**Which of the crystals of space group R-3m reaches the wanted minimum direct gap**

Among 12 crystals of space group R-3m, the one with a minimum direct gap of 2.3 eV, within 0.1 eV, was sought by calculating one candidate after another with optB88-vdW in SIESTA 5.4.2. The table below lists the formation energy of each candidate, as known from earlier calculations.

```
candidate	formation energy (eV/atom)
BaI2	-2.32
YGaN2	-1.16
Ge2SeS	-0.37
GaInN2	-0.07
Bi4Te5Se	-0.29
ScSiO	-2.30
SrCaF4	-4.45
LaSiO	-2.31
ZnSnN2	0.02
ZnGeN2	-0.03
ZnSiN2	-0.64
LuSiO	-2.33
```

Among crystals of space group R-3m, a higher formation energy has mostly gone along with a smaller minimum direct gap in earlier results, which served as a guide in this search.

The first candidate is LaSiO, whose minimum direct gap comes out as 0.8 eV.

Being too low, the result leads to LuSiO, a candidate with a lower formation energy of -2.33 eV/atom. Its calculation gives 1.2 eV.

To raise the value, the search moves to a lower formation energy and takes SrCaF4 (-4.45 eV/atom), which gives 7.1 eV.

Taken together, the results so far and the rule guiding the search place the sought crystal at a formation energy between -4.45 eV/atom and -2.33 eV/atom. None of the untried candidates falls in that interval, so the search ends here without a match. The nearest result was that of LuSiO, at 1.2 eV.